Search over biaxial strain in the (100) plane for a set density in PtS (P4_2/mmc)

At what biaxial strain in the (100) plane does the density of PtS (P4_2/mmc) reach 10.206 g/cm³, within 0.008 g/cm³? Calculations with PBEsol in SIESTA 5.4.2 answer this. No setting other than 0, +0.5, +1 and +1.5 % is open for a run.

The first run, at 0 %, gives 10.262 g/cm³. The last result was too high. The choice of the next setting follows from the fact that stretching a crystal usually lowers its density. That setting is +1 %. It yields 10.160 g/cm³. A straight line through the last two runs reaches the target at about +0.55 %. The nearest available setting is +0.5 %. It gives 10.207 g/cm³. This lies close enough to the target of 10.206 g/cm³. The search stops after three runs.